This study searches for the biaxial strain in the (0001) plane that brings the volume per atom of GaAlAs2 (P3m1) to 22.714 Å³, to within 0.050 Å³, using PBEsol calculations in GPAW. Only the settings -1.5, -0.75, 0, +0.75 and +1.5 % were available for the runs.

Starting from 0 %, the first result is 22.990 Å³.
At this point the result is too high. It is known that stretching a crystal usually gives it more volume. This points the search toward -0.75 %, where the value is 22.724 Å³.
This is within the tolerance of the target, so the search ends here.